Calculations with PBE in CP2K are used to identify which of 10 films with (010) faces reaches an ionisation energy of 5.7 eV, within 0.1 eV, by taking the candidates one at a time. The band gap of every candidate is already known from earlier calculations, as the following table shows.

| candidate | crystal structure | film | band gap (eV) |
|---|---|---|---|
| ZrHfO4(010) | Cmmm | 6.9 Å | 3.61 |
| Si2N2O(010) | Cmc2_1 | 8.3 Å | 3.33 |
| MgZn3O4(010) | Cm | 4.9 Å | 1.88 |
| Zn6Se5S(010) | Cm | 18.1 Å | 1.55 |
| HfTiO4(010) | P2_1/m | 3.6 Å | 3.81 |
| ZnSnAsP(010) | Cc | 4.1 Å | 1.04 |
| VInO4(010) | P2/c | 11.5 Å | 1.63 |
| Ag4GeCS6(010) | Cm | 5.9 Å | 0.82 |
| Sr2BrCl3(010) | – | 13 Å, Br at the surface | 4.43 |
| La2S2O(010) | Pnma | 4.1 Å | 2.76 |

Among films with (010) faces, a larger band gap has mostly gone together with a higher ionisation energy in earlier results, and the search uses this to decide which candidate to try.

Taking Ag4GeCS6(010) first, we obtain 5.5 eV. Since the value lies below the target, we turn to a crystal with a larger band gap, namely ZnSnAsP(010) with 1.04 eV, and obtain 5.2 eV. The calculation for ZnSnAsP(010) goes against the rule of thumb, since the result moved away from the target. Other factors besides the band gap matter, but we continue the search. Because the last value is too low, the next candidate should have a larger band gap. VInO4(010), at 1.63 eV, is chosen and yields 7.0 eV. Drawing a straight line through the two latest results, we expect the target near a band gap of 1.20 eV. The closest remaining candidate is Zn6Se5S(010) (1.55 eV), which yields 5.7 eV. This is within the tolerance around the target of 5.7 eV, so the crystal sought has been found.